The aim is to find, among 13 crystals that contain gallium, one with a band gap of 6.6 eV, within 0.1 eV. Candidates are calculated one at a time with HSEsol in VASP. Before these calculations, all structures were relaxed with PBEsol.

For every candidate, the mean atomic mass is known in advance:

| candidate | structure | mean atomic mass (u) |
|---|---|---|
| ScGaN2 | P3m1 | 35.7 |
| GaIn3P4 | P-4m2 | 67.3 |
| Ga2InSb3 | P3m1 | 103.3 |
| GaB2As3 | Cmc2_1 | 52.7 |
| GaInSb2 | Pm | 107.0 |
| Al3GaO6 | R3 | 24.7 |
| LiGaSeS | Cm | 46.9 |
| GaCuSe2 | P-4m2 | 72.8 |
| GaP | wurtzite | 50.3 |
| Ga5As3P2 | R3m | 63.5 |
| GaIn2BiO6 | R3 | 60.4 |
| GaN | wurtzite | 41.9 |
| ScGaIn2O6 | R3 | 44.0 |

In earlier results for crystals that contain gallium, crystals with a higher mean atomic mass mostly show a smaller band gap, and the candidates are chosen accordingly.

Starting with ScGaIn2O6, the band gap comes out as 3.9 eV.

Too low. Next comes Al3GaO6, whose mean atomic mass is lower at 24.7 u, and it gives 6.6 eV.

This matches the target of 6.6 eV within the tolerance, and after two runs the crystal sought has been found.